**Data for crystals of space group I-42m: locating a given band gap**

A band gap of 1.028 eV, to within 0.100 eV, is sought among 11 crystals of space group I-42m. Each candidate in turn is calculated with PBEsol in FLEUR MaX-R8.1. Each structure had first been relaxed with r2SCAN.

The mean atomic mass of each candidate is already known and is listed below.

```
candidate   mean atomic mass (u)
In4GeBi2Te                134.68
Mg2GaAgS4                  44.31
LuScAl2O6                  36.99
Mg2AlAgTe4                 86.73
In4CN2O                    64.41
Zn2AlCuTe4                 91.46
Cu2HgSiS4                  60.50
Sc2CuAgS4                  48.70
CdCu2SnTe4                108.58
LaLuAl2O6                  46.38
Si7Sn                      39.41
```

The choice is guided by earlier results for crystals of space group I-42m: within that group, those with a higher mean atomic mass mostly show a smaller band gap.

Beginning with In4GeBi2Te, the result is 0.000 eV. This is too low, so the next candidate has a lower mean atomic mass: CdCu2SnTe4, with 108.58 u. It gives 0.000 eV. That falls short, so the next candidate is Mg2AlAgTe4, with a lower mean atomic mass of 86.73 u. The calculation gives 1.631 eV. A straight line through the last two results puts the target at a mean atomic mass of about 94.81 u. Of the candidates left, Zn2AlCuTe4 comes closest (91.46 u), and it gives 1.047 eV. The crystal sought has therefore been found, after four runs.